The task is to find which of 9 crystals that contain carbon has a shear modulus of 106 GPa, within 4 GPa. We calculate the shear modulus one candidate at a time with r2SCAN in the unnamed code. Earlier calculations give the formation energy of each candidate, as listed below.

```
candidate,formation energy (eV/atom)
TaNbC2 (P-4m2),-0.20
TiAl2Mo3C2 (P3m1),-0.40
Nb3CN2 (I4/mmm),-0.99
VWC (I-4m2),-0.22
VMoC (I-4m2),-0.26
MgTiCo6C2 (P4/mmm),-0.06
TiVCN (P3m1),-1.08
TiNb2C3 (P-3m1),-0.83
Ta3NbC4 (I4/mmm),-0.73
```

Earlier results for crystals that contain carbon show that a higher formation energy mostly goes with a lower shear modulus. This guides the choice of the next candidate. The first calculation, for VWC, returns a shear modulus of 124 GPa. That is too high, so the next candidate has a higher formation energy: MgTiCo6C2, at -0.06 eV/atom. It gives 108 GPa. That value meets the target, which identifies this crystal and ends the search.